Search among crystals of space group I-42d that contain tellurium for a target lattice parameter c

This search looks among 10 crystals of space group I-42d that contain tellurium for a lattice parameter c of 12.2674 Å, within 0.0400 Å, calculating one candidate at a time with r2SCAN in the unnamed plane-wave code.

The mean atomic mass of each candidate is already known and is listed below.

| candidate | mean atomic mass (u) |
|---|---|
| Zn2TeSe | 84.33 |
| AlAgTe2 | 97.51 |
| Sc2SnTe | 84.06 |
| InAuTe2 | 141.75 |
| TlCuTe2 | 130.78 |
| GaAuTe2 | 130.47 |
| NaAlTe2 | 76.29 |
| LiAlTe2 | 72.28 |
| AlCuTe2 | 86.43 |
| AlAuTe2 | 119.79 |

The choice is guided by earlier results for crystals of space group I-42d that contain tellurium: those with a higher mean atomic mass mostly have a larger lattice parameter c. The search begins with NaAlTe2, which gives 10.6353 Å. Since the result is too low, TlCuTe2 is chosen for its higher mean atomic mass (130.78 u). It gives 12.6533 Å. From a linear estimate through the last two results, the target lies near a mean atomic mass of 120.36 u. The closest remaining candidate is AlAuTe2, at 119.79 u, giving 12.2406 Å. Here the result falls within the tolerance, identifying this crystal as the one looked for.